The question addressed is which of 10 crystals that contain lead reaches a minimum direct gap of 1.237 eV, within 0.080 eV. The minimum direct gap is obtained candidate by candidate from r2SCAN+rVV10+SOC calculations in the unnamed plane-wave code. The following table gives the known mean atomic mass for every candidate.

```
candidate   structure  mean atomic mass (u)
ZnPbTeSe          R3m                   120
CdPbPF         P4/nmm                    92
PbSb2O6         P-31m                    61
Zn4PbTe5          R3m                   111
ZnPbS2          P-6m2                    84
PbTiO3           P4mm                    61
PbBi2Te2S2       R-3m                   135
Zn4PbSe5          R3m                    86
PbH9C3Cl       P2_1/m                    21
PbSe             Cmcm                   143
```

Earlier results for crystals that contain lead show that those with a higher mean atomic mass mostly have a smaller minimum direct gap. This guides the choice of candidates.

1. CdPbPF is calculated first. Its minimum direct gap is 1.149 eV.
2. Since the result is too low, the search moves to a lower mean atomic mass. The candidate Zn4PbSe5, whose mean atomic mass is 86 u, gives 1.234 eV.

Accordingly, this is the crystal sought, and the search is concluded.